The question is which of 12 films with (11-20) faces reaches an ionisation energy of 3.2 eV to within 0.1 eV. Candidates are calculated one after another with PBEsol in Quantum ESPRESSO. Earlier calculations give the following values of band gap for the candidates.

```
candidate              crystal structure                   film  band gap (eV)
CsNbF6(11-20)                        R-3                  8.0 Å           5.65
Rb3Sr3C3S2O7F3(11-20)                  –  8 Å, S at the surface           3.13
AgHF2(11-20)                        R-3m                  3.7 Å           2.51
Na2HCl(11-20)                       R-3m                  3.7 Å           3.50
GaCuS2(11-20)                       P3m1                  7.5 Å           1.03
CaAlAs(11-20)                       P3m1                  9.9 Å           0.32
In5Sb2As3(11-20)                     R3m                  6.6 Å           0.27
LiSbTe2(11-20)                     P-3m1                  4.3 Å           0.96
YScO3(11-20)                         R3c                 11.1 Å           3.71
Ga2In3As2P3(11-20)                   R3m                  8.2 Å           1.17
HfTa2O6(11-20)                     P-3m1                  5.4 Å           0.18
MgSiN2(11-20)                        R3m                  4.6 Å           1.30
```

Within films with (11-20) faces, the band gap and the ionisation energy have so far tended to rise together, those with a larger band gap mostly having a higher ionisation energy. This informs the selection.

The search starts with Na2HCl(11-20), which gives 4.8 eV.

Too high. Moving to a smaller band gap, the search takes MgSiN2(11-20), whose band gap is 1.30 eV, and obtains 5.1 eV.

The outcome for MgSiN2(11-20) runs counter to the expected tendency. Clearly more than the band gap matters here. The search is continued. Since the value lies above the target, In5Sb2As3(11-20) is chosen for its smaller band gap of 0.27 eV. Its result is 4.8 eV.

Above target. Next: HfTa2O6(11-20), smaller band gap (0.18 eV). Result: 3.2 eV.

This crystal meets the target of 3.2 eV, which concludes the search after four runs.